Choice of biaxial strain in the (0001) plane for a target volume per atom of InBP2 (R3m)

Target: a volume per atom of 17.798 Å³ for InBP2 (R3m), within 0.070 Å³. The biaxial strain in the (0001) plane is varied, and each run is calculated with PET-MAD-S 1.6 in UPET. Runs can be made at -2.4, -1.2, 0, +1.2 and +2.4 % and at no other settings.

We start at 0 % and obtain 18.163 Å³. The result so far is too high. The search continues on the side indicated by the fact that stretching a crystal usually gives it more volume, with -1.2 % giving 17.827 Å³. This satisfies the target within tolerance, and the search ends.